**Searching crystals that contain calcium for a target band gap**

We sought, among 13 crystals that contain calcium, one with a band gap of 1.896 eV, within 0.200 eV. The band gap was calculated for one candidate at a time, using HSE06 in VASP. Structural relaxation had been carried out beforehand with PBEsol.

Already known for all candidates, the mean atomic mass is shown below.

| candidate | structure | mean atomic mass (u) |
|---|---|---|
| CaBr2 | Pnnm | 66.63 |
| Ca4As2S | P3m1 | 48.89 |
| CaMg2Bi2 | P-3m1 | 101.33 |
| Sr2CaPbO | P4/mmm | 87.70 |
| Ca4SbAsO | I4mm | 53.28 |
| Ca3BiP | Pmm2 | 72.04 |
| CaHf2PbO6 | Pmm2 | 70.03 |
| SrCaTiSnO6 | Pmmm | 39.03 |
| CaHfN2 | I4_1/amd | 61.65 |
| CaTiO3 | cubic perovskite | 27.19 |
| CaMgSiCO6 | R3 | 20.05 |
| BaCaLi2Bi2 | P-3m1 | 101.54 |
| BaCaWMoO8 | I-4 | 48.77 |

The choice of the next candidate was based on earlier results for crystals that contain calcium, in which a higher mean atomic mass mostly accompanies a smaller band gap.

1. Starting with BaCaWMoO8, we obtain a band gap of 5.266 eV.
2. Being too high, the value calls for a higher mean atomic mass. For Sr2CaPbO, with 87.70 u, the result is 0.363 eV.
3. From the last two results, a straight line meets the target at a mean atomic mass of roughly 75.53 u. Among those left, Ca3BiP is nearest with 72.04 u, and its result is 0.000 eV.
4. Against the expected trend, Ca3BiP moved the result further from the target. Since the mean atomic mass does not account for everything, we continued. Next, Ca4SbAsO was chosen for its lower mean atomic mass of 53.28 u, since the previous value was too low. It yields 1.860 eV.

With this result within the tolerance, the crystal meets the target of 1.896 eV, and no further candidates were examined.